At which biaxial strain in the (100) plane does the volume per atom of NiB (Cmcm) reach 7.702 Å³, within 0.010 Å³? PBEsol calculations in GPAW answer this. Calculations are available only at the following settings: -3.6, -2.4, -1.2 and 0 %.

The first run, at 0 %, gives 7.859 Å³.

The result is too high, and because stretching a crystal usually gives it more volume, the next setting is -2.4 %. It yields 7.703 Å³.

The target of 7.702 Å³ is thus met within the tolerance, and the search stops here.